Calculations with PBEsol in Quantum ESPRESSO 7.5 are used to find the pressure at which the elastic constant C11 of RbCl (rock salt) comes to 50.9 GPa, to within 1.0 GPa. Calculations are available only at 0, 0.5, 1 and 2 GPa.

Starting at 0 GPa, the calculation gives 38.8 GPa. A value that is too low at the very edge of the range leaves only one direction open. Accordingly, 0.5 GPa is tried next, with a result of 45.3 GPa. A straight line through the two most recent results suggests the target near 0.93 GPa. The closest available setting is at 1 GPa, and there the value is 51.6 GPa. The result meets the target of 50.9 GPa within the tolerance, so the search stops after three runs.

The following table gives all runs in the order in which they were made.

```
pressure (GPa)  C11 (GPa)
0                    38.8
0.5                  45.3
1                    51.6
```